# Using the pressure to reach a target density for ZrHf2TiO8 (R3m)

Using PBE in the unnamed code, we will search for the pressure at which the density of ZrHf2TiO8 (R3m) comes to 8.230 g/cm³, allowing a deviation of 0.010 g/cm³. Keep in mind that runs can only be done at the following settings: 0, 2, 4, 6 and 8 GPa.

As a first run, we take 0 GPa. This gives 8.094 g/cm³. So far the value is too low. Since pressure raises the density, the next setting should lie on the side this points to, so we try 4 GPa. It gives 8.225 g/cm³. That is within the tolerance of the target, so the search is finished.